## Change in volume per atom of hafnium-doped crystals that contain carbon: screening for a target value

Which of 12 hafnium-doped crystals that contain carbon has a change in volume per atom of 0.9 %, within 0.1 %? The change in volume per atom is calculated with PBEsol in VASP 6.6.1, one candidate at a time.

For reference, the distance to the site's neighbours of each candidate, known from previous calculations, is tabulated here.

<table>
<tr><th>candidate</th><th>crystal structure</th><th>defect</th><th>mean distance to neighbours (Å)</th></tr>
<tr><td>ZrWC2</td><td>R-3m</td><td>Hf-doped, cell of 28 atoms</td><td>2.279</td></tr>
<tr><td>ZrTa4C5</td><td>R-3m</td><td>Hf-doped, cell of 40 atoms</td><td>2.286</td></tr>
<tr><td>Ti2CS</td><td>P6_3/mmc</td><td>Hf-doped, cell of 32 atoms</td><td>2.216</td></tr>
<tr><td>TaNbC2</td><td>P-6m2</td><td>Hf-doped, cell of 32 atoms</td><td>2.198</td></tr>
<tr><td>CrMoC2</td><td>P6_3/mmc</td><td>Hf-doped, cell of 32 atoms</td><td>2.257</td></tr>
<tr><td>TiTaNb2C2</td><td>P3m1</td><td>Hf-doped, cell of 24 atoms</td><td>2.238</td></tr>
<tr><td>Zr2CS</td><td>P6_3/mmc</td><td>Hf-doped, cell of 32 atoms</td><td>2.277</td></tr>
<tr><td>TiVCN</td><td>R3m</td><td>Hf-doped, cell of 28 atoms</td><td>2.168</td></tr>
<tr><td>Ti3AlC</td><td>Pm-3m</td><td>Hf-doped, cell of 40 atoms</td><td>2.156</td></tr>
<tr><td>TaNb3C4</td><td>P-6m2</td><td>Hf-doped, cell of 32 atoms</td><td>2.202</td></tr>
<tr><td>TiWC</td><td>P3m1</td><td>Hf-doped, cell of 27 atoms</td><td>2.179</td></tr>
<tr><td>Ti2PbC</td><td>P6_3/mmc</td><td>Hf-doped, cell of 32 atoms</td><td>2.216</td></tr>
</table>

Among hafnium-doped crystals that contain carbon, earlier results indicate that a larger distance to the site's neighbours mostly goes with a smaller change in volume per atom. The choice of candidates was guided by this. The first candidate is Hf-doped Ti2CS. Its change in volume per atom comes out as 1.4 %. Too high. Next is Hf-doped TiTaNb2C2, whose distance to the site's neighbours is larger (2.238 Å). Result: 0.9 %. This crystal is the one sought, and the search ends here.